The aim is to find the thickness of a hydrogen-capped film with (110) faces at which the band gap of C (diamond) equals 2.414 eV to within 0.010 eV. I use r2SCAN calculations carried out with VASP. Calculations were feasible at 3.8, 8.8, 13.8 and 18.9 Å and at no other setting.

I start at 3.8 Å and obtain 3.209 eV.
My first result, obtained at one limit of the settings, exceeded the target. With only one direction left to explore, I ran 8.8 Å next and obtained 2.522 eV.
The last step helped but did not go far enough. A run further on, at 13.8 Å, yields 2.410 eV.
This is close enough to 2.414 eV to meet the tolerance, and I stopped there.